**Among crystals of four elements, a crystal with the wanted refractive index**

Which of 14 crystals of four elements has a refractive index of 2.000, within 0.040? The refractive index is calculated with PBE in VASP 6.6.1, one candidate at a time. Values of the minimum direct gap for all candidates come from earlier calculations and are shown here.

```
candidate          minimum direct gap (eV)
PbBIF4 (F-43m)                       2.841
LaLuAl2O6 (I-42m)                    3.908
KLaTi2O6 (Pmm2)                      2.463
YNbSi2O8 (I-4m2)                     2.707
ZnAl4CdO8 (F-43m)                    3.110
Sr2TaGaO6 (I4/m)                     4.067
Li2TiMoO6 (R3)                       2.750
ZrHfCd2O6 (R3)                       2.561
CaMgAsI (Pmm2)                       1.347
RbKMg2F6 (Fm-3m)                     6.918
Sr2ZrSnO6 (I4/m)                     3.842
SrHf2PbO6 (P4mm)                     3.459
Cs2RbYCl6 (Fm-3m)                    4.957
Al5GaAs4P2 (Cm)                      1.692
```

Since earlier results for crystals of four elements show that those with a larger minimum direct gap mostly have a lower refractive index, the minimum direct gap of each candidate offered a guide to where its refractive index would lie.

For the first candidate, ZnAl4CdO8, the calculated refractive index is 1.897.

This is too low, so a crystal with a smaller minimum direct gap is next: Li2TiMoO6, whose minimum direct gap is 2.750 eV. It gives 2.401.

A straight line through the last two results puts the target at a minimum direct gap of about 3.036 eV. Of the candidates left, PbBIF4 comes nearest (2.841 eV), and it gives 2.166.

Taken together, the results so far and the rule that guided the search place the minimum direct gap of the wanted crystal between 2.841 eV and 3.110 eV. None of the candidates still untried falls within that interval, so the search ends here after three runs. The closest result was that of ZnAl4CdO8, at 1.897.